The task is to find, among 13 crystals of four elements, a crystal whose effective electron mass is 0.179 mₑ to within 0.030 mₑ. Each candidate is calculated separately using VASP with mBJ. Before these calculations, the structures had been relaxed with PBEsol. Here are the known values of the minimum direct gap for the candidates, taken from earlier calculations.

| candidate | structure | minimum direct gap (eV) |
|---|---|---|
| Mg2Zn3SeS4 | R3m | 3.3 |
| ZnHgPI | Pmm2 | 2.1 |
| K2GaInSe4 | I-42m | 3.1 |
| KNaNb2O6 | R3 | 3.1 |
| ZnHgTeSe | P3m1 | 0.6 |
| Cd3Hg3SeS5 | Cm | 1.2 |
| MgZnCd2S4 | P3m1 | 2.9 |
| NaLiBi2O6 | R3 | 1.3 |
| Al2BAsP2 | I-4m2 | 1.5 |
| Zn2CdTeSe2 | P3m1 | 1.9 |
| YScAl2O6 | R3 | 6.0 |
| Zn4SiGeO8 | I-4 | 4.4 |
| Mg4TeSeS2 | P3m1 | 2.7 |

For crystals of four elements, the effective electron mass is mostly larger where the minimum direct gap is larger, according to earlier results. This guided my choice. The first calculation, for Mg2Zn3SeS4, gives 0.280 mₑ. Since the result is too high, I moved to MgZnCd2S4, whose minimum direct gap is smaller at 2.9 eV. The result is 0.327 mₑ. The result for MgZnCd2S4 moved away from the target, against the rule of thumb, so the minimum direct gap is not all that counts. I continue the search. Since the result is too high, I moved to ZnHgPI, whose minimum direct gap is smaller at 2.1 eV. The result is 0.239 mₑ. Drawing a straight line through the two latest results suggests a minimum direct gap of roughly 1.6 eV. The closest remaining crystal is Al2BAsP2, at 1.5 eV, which yields 0.407 mₑ. Against the rule of thumb, Al2BAsP2 took the result further from the target. The minimum direct gap is clearly not the only factor, and the search goes on. Since the result is too high, I moved to ZnHgTeSe, whose minimum direct gap is smaller at 0.6 eV. The result is 0.100 mₑ. A straight line through the last two results puts the target at a minimum direct gap of about 0.8 eV. Of the remaining candidates, Cd3Hg3SeS5 comes nearest (1.2 eV), and it gives 0.159 mₑ. With this result, I have found the crystal I was looking for, after six runs.